Search for a target bulk modulus among crystals of space group P6_3/mmc

The search seeks, among 13 crystals of space group P6_3/mmc, one with a bulk modulus of 130 GPa to within 6 GPa, calculating each candidate in turn with PBEsol in the unnamed code. For each candidate, the mean nearest-neighbour distance from earlier calculations is as follows.

| candidate | mean nearest-neighbour distance (Å) |
|---|---|
| Hf2AlN | 2.399 |
| Zr2AlC | 2.467 |
| Zr2AlN | 2.428 |
| Ti2Zn | 2.619 |
| LiTi2 | 2.634 |
| TiC | 2.068 |
| TaC | 2.129 |
| Ag3Pt | 2.813 |
| Hf2InN | 2.438 |
| LaInGe | 2.874 |
| GaInSe3 | 2.580 |
| CeNiAs | 2.571 |
| Zr2InC | 2.500 |

For crystals of space group P6_3/mmc, earlier results indicate that the bulk modulus mostly falls as the mean nearest-neighbour distance rises: a larger mean nearest-neighbour distance usually means a lower bulk modulus. This informs the selection.

1. TiC is taken first and gives 208 GPa.
2. Too high, so the search turns to a larger mean nearest-neighbour distance, choosing Hf2AlN (2.399 Å), which gives 164 GPa.
3. A straight line through the last two results puts the target at a mean nearest-neighbour distance of about 2.655 Å. Of those left, LiTi2 comes nearest (2.634 Å) and gives 74 GPa.
4. From the last two results, a linear estimate gives a mean nearest-neighbour distance of about 2.488 Å. The closest candidate left is Zr2InC (2.500 Å), which gives 129 GPa.

This meets the target of 130 GPa within the tolerance, so the crystal is the one looked for.